Task: find the strain along [110] under uniaxial stress at which the transverse strain of ZnGa4CdO8 (F-43m) reaches -0.440 %, within 0.080 %. Calculations with MACE-MPA-0+D3(BJ) in MACE 0.3.16 answer this. The available settings are -2.4, -1.2, +1.2 and +2.4 %, and nothing in between can be run.

Starting at -2.4 % yields 0.788 %. So far the result is too high, and a crystal that is stretched in one direction usually shrinks across it. That points to +1.2 %, which gives -0.398 %. That is within the tolerance of the target, so the search ends.